Calculations with PBEsol in VASP are used to find the strain along [001] under uniaxial stress that brings the transverse strain of Ir3Ge7 (Im-3m) to 0.293 %, within 0.030 %. Calculations are available only at the following settings: -1, -0.5, +0.5 and +1 %.

At +0.5 %, the first run yields -0.116 %. The value so far is too low. Since a crystal that is stretched in one direction usually shrinks across it, the next run uses -1 %, which gives 0.279 %. The value falls inside the tolerance around the target, 0.293 %, and the search ends.